Target uniaxial stress for Ti (P6/mmm): search over strain along [0001] under uniaxial stress

The strain along [0001] under uniaxial stress is sought at which Ti (P6/mmm) has a uniaxial stress of 1.970 GPa, to within 0.400 GPa. The uniaxial stress is calculated with PBEsol using the unnamed code. Runs can be performed at -1.5, -0.75, +0.75 and +1.5 %, and at no other setting.

The first run, at -0.75 %, gives -1.821 GPa.

It is known that more stretching needs more tensile stress. As the value was too low, the search moved to +1.5 %, and the result was 3.433 GPa.

A linear estimate based on the last two runs points to about +0.87 %, and the nearest available setting, +0.75 %, yields 1.751 GPa.

The result agrees with the target of 1.970 GPa within the tolerance, so no further runs were made.